Sought: the pressure that gives LiCu2Si (Heusler) an entropy at 298 K of 25.3 J/(K·mol of atoms), within 0.2 J/(K·mol of atoms). All runs were made with PBEsol in VASP. No settings other than 0, 5, 10, 15 and 20 GPa were considered in the calculations.

The first run, at 20 GPa, gives 22.2 J/(K·mol of atoms). The extreme setting used first gave too low a value. Consequently, only the settings on one side were left to be tried, and the run with 15 GPa followed, yielding 23.1 J/(K·mol of atoms). The target is estimated at about 2.8 GPa by a straight line through the two latest runs. The nearest setting that can be used is 5 GPa, and it gives 25.4 J/(K·mol of atoms). The deviation from the target is within the tolerance. The search was therefore closed.